# Data on Ti2CN (Pmmm): share of Ti replaced by Zr and the resulting lattice parameter b

This section records a search for the share of Ti replaced by Zr that brings the lattice parameter b of Ti2CN (Pmmm) to 4.2897 Å, with a tolerance of 0.0030 Å. All runs use PET-MAD-S 1.6 in UPET 0.3.1. Calculations are available only at the following settings: 0, 4.17, 8.33 and 16.67 %.

At 8.33 %, the first run yields 4.3170 Å. The value is too high. As a single run gives no direction, a second is made at 0 %, giving 4.2896 Å. That is close enough to 4.2897 Å, and no further runs are made. In total two runs were needed. An interpolation between the runs places exactly 4.2897 Å at about 0.03 %.